## Control of volume per atom in Zn3Al2Ge3N8 (Cmm2) by biaxial strain in the (001) plane

This section searches for the biaxial strain in the (001) plane that gives Zn3Al2Ge3N8 (Cmm2) a volume per atom of 11.354 Å³, with a tolerance of 0.007 Å³. All runs use PET-OMAD-S, as implemented in UPET 0.3.1. Calculations are available only at 0, +0.75, +1.5 and +2.25 %.

We start at 0 %, which gives 11.291 Å³. So far the value is too low. The next setting, +1.5 %, is chosen on the side indicated by the fact that stretching a crystal usually gives it more volume, and it gives 11.398 Å³. A linear estimate from the last two runs places the target near +0.88 %. The closest setting that can be run is +0.75 %, and it gives 11.350 Å³. With this result inside the tolerance, the search is complete after three runs.

The following table collects every run described above, ordered as they were carried out.

| strain (%) | volume per atom (Å³) |
|---|---|
| 0 | 11.291 |
| 1.5 | 11.398 |
| 0.75 | 11.350 |